PBEsol calculations in the unnamed code are used to find at which strain along [001] under uniaxial stress the basal-plane Drude plasma energy of IrO2 (rutile) equals 4.31 eV, within 0.01 eV. Calculations can be carried out only at the following settings: -3, -1.5, 0, +1.5 and +3 %.

A first run at 0 % yields 4.25 eV.

This is too low, and one run does not show which way to go, so a second run is made at +3 %. It gives 4.15 eV.

From a linear estimate through the last two runs, the target lies near -1.8 %. The run at -1.5 %, the closest available, gives 4.31 eV.

That result lies within the tolerance, so the search stops here after three runs.